### Exercise: searching films with (111) faces for a wanted ionisation energy

Which crystal has an ionisation energy of 6.58 eV, within 0.20 eV? There are 9 films with (111) faces to choose from. We calculate the ionisation energy for one at a time, with PBE in SIESTA 5.4.2. Start with what is known. Earlier calculations give the following band gaps for the candidates.

```
candidate	crystal structure	film	band gap (eV)
Na2O(111)	antifluorite	12.8 Å	1.7
CdF2(111)	fluorite	9.5 Å	3.1
CaF2(111)	fluorite	12.5 Å	7.0
Si(111)	diamond	15.7 Å, H-capped	0.9
PbF2(111)	fluorite	6.9 Å	4.5
Na2Li8O5(111)	–	13 Å, Na at the surface	0.6
Mg2Sn(111)	antifluorite	7.9 Å	0.5
Ge3H(111)	–	10 Å, H-capped, H at the surface	0.7
C(111)	diamond	4.1 Å, H-capped	3.9
```

To choose, we look at earlier results for films with (111) faces. There, a higher ionisation energy mostly goes with a larger band gap.

Start with Mg2Sn(111). Its ionisation energy is 3.21 eV.

The result lies below the target. So we turn to C(111), which has a larger band gap of 3.9 eV. Its value is 4.21 eV.

We are too low. A crystal with a larger band gap should help. CaF2(111) has 7.0 eV and gives 7.68 eV.

Too high. We move to a smaller band gap and choose PbF2(111) (4.5 eV). This gives 6.54 eV.

This crystal meets the target of 6.58 eV. We stop after four runs.